Here the biaxial strain in the (0001) plane serves as the setting to be tuned. The goal is a volume per atom of 22.388 Å³ for Ga4SeS3 (P3m1), within 0.030 Å³, as calculated with PBE+D3(BJ) in VASP. Runs could be carried out at 0, +0.5, +1 and +1.5 % and at no other setting.

The first run, at 0 %, gives 22.201 Å³. The value obtained so far was too low. It is known that stretching a crystal usually gives it more volume. The next run therefore used +0.5 %, on the side this points to. It gave 22.377 Å³. This value is within the tolerance. The search ends after two runs.